The task: find one of 11 crystals of space group R3c whose band gap is 1.5 eV, within 0.1 eV. We calculate candidates one by one with WC in SIESTA 5.4.2. Earlier calculations give the volume per atom of each candidate. The table lists them.

```
candidate,volume per atom (Å³)
AlBiO3,11.0
ZnSiS3,16.8
Ag3PO3,13.3
LiNbO3,10.6
NaNbO3,12.0
AlGaO3,9.2
BiFeO3,12.1
LiTaO3,10.5
ScBiO3,13.5
RuBiO3,11.9
ZnSiTe3,25.9
```

For crystals of space group R3c, earlier results link the two properties: when the volume per atom is larger, the band gap is mostly smaller. We choose candidates with this in mind. First we calculate RuBiO3. We get 0.0 eV. We need a higher value, so we move to a smaller volume per atom. AlGaO3 has 9.2 Å³ and gives 3.7 eV. Fit a straight line to the last two results. The target sits at a volume per atom of about 10.8 Å³. AlBiO3, with 11.0 Å³, is the best match left and yields 2.5 eV. Compare the remaining candidates with the range from 11.0 Å³ to 11.9 Å³. The results so far and the search rule put the wanted volume per atom inside this range. No untried candidate lies inside it. The search therefore ends without a result. Of the crystals computed, AlBiO3 gives the closest value, 2.5 eV.